A search was made among 15 elemental crystals for a product of resistivity and mean free path of 23.0 ×10⁻¹⁶ Ω m², within 0.3 ×10⁻¹⁶ Ω m², with each candidate calculated in turn using r2SCAN in VASP. For each candidate, the volume per atom obtained in earlier calculations is listed in the table that follows.

| candidate | volume per atom (Å³) |
|---|---|
| Ag (hcp) | 17.374 |
| Mo (bcc) | 15.679 |
| La (bcc) | 38.547 |
| Tc (fcc) | 14.238 |
| La (P6_3/mmc) | 37.428 |
| Ir (fcc) | 14.291 |
| K (bcc) | 76.389 |
| In (Cmcm) | 26.565 |
| Os (hcp) | 14.045 |
| Ru (hcp) | 13.491 |
| Li (R-3m) | 20.722 |
| Au (fcc) | 17.557 |
| La (fcc) | 36.793 |
| Sn (Fmmm) | 27.291 |
| Al (fcc) | 15.799 |

Among elemental crystals, a larger volume per atom had been found mostly to go with a larger product of resistivity and mean free path in earlier results. The search made use of this trend.

For Al, the first candidate, the calculated product of resistivity and mean free path was 5.4 ×10⁻¹⁶ Ω m². To raise the result, a candidate with a larger volume per atom was selected, namely K (76.389 Å³). It gave 22.9 ×10⁻¹⁶ Ω m². The value agreed with the target of 23.0 ×10⁻¹⁶ Ω m², so this crystal was taken as the one sought.